Screening crystals of three elements for a prescribed Young's modulus

Among 12 crystals of three elements, one is to be found whose Young's modulus equals 42.84 GPa within a tolerance of 8.00 GPa. The candidates are calculated one after another, with MACE-MPA-0 in MACE 0.3.16.

The following values of the volume per atom are available from earlier calculations.

\begin{tabular}{lrr}
\hline
candidate & structure & volume per atom (Å³) \\
\hline
ZrCoGe2 & P4/nmm & 16.22 \\
Pd3Pt3Sb2 & I-4m2 & 17.03 \\
Ni3RuSi4 & Pm & 12.62 \\
TaNbCo6 & Fm-3m & 12.18 \\
ZrNbMo2 & Heusler & 17.90 \\
ZrHf3Si4 & Cmc2\_1 & 17.15 \\
CoNi2Pt & P2/m & 12.38 \\
Ga2AsP & P-4m2 & 22.20 \\
ScPdRu & Imma & 17.14 \\
Y2ZrO5 & Pnma & 14.81 \\
Mo3SiGe5 & C2 & 15.09 \\
Mg2TeSe & R3m & 30.60 \\
\hline
\end{tabular}

Among crystals of three elements, a larger volume per atom has mostly been found to go with a lower Young's modulus. The choice of candidates is guided accordingly. The first candidate chosen is ZrNbMo2. Its Young's modulus is calculated as 72.04 GPa. The value lies above the target. A candidate with a larger volume per atom is therefore needed, and Ga2AsP, with 22.20 Å³, is calculated, giving 105.67 GPa. The outcome for Ga2AsP moves away from the target, so the volume per atom is seen to be an imperfect guide. The search is continued with the remaining candidates. As the result is too high, Mg2TeSe is taken next, its volume per atom of 30.60 Å³ being larger. The calculation gives 39.30 GPa. This crystal is therefore the one sought, and the search is ended.